**Finding the biaxial strain in the (0001) plane at which Si3Ge (P3m1) reaches a wanted maximum zone-centre phonon frequency without LO shift**

We look for the biaxial strain in the (0001) plane at which Si3Ge (P3m1) has a maximum zone-centre phonon frequency without LO shift of 513 cm⁻¹ (to within 2 cm⁻¹), using PBEsol in GPAW. Runs can be performed at -2.4, -1.2, 0, +1.2 and +2.4 %, but not at any intermediate setting.

We start at 0 %, which gives 490 cm⁻¹. That is below the target. A second run, at −2.4 %, gives 514 cm⁻¹ and shows the direction. The result falls within the tolerance, and no further runs are needed.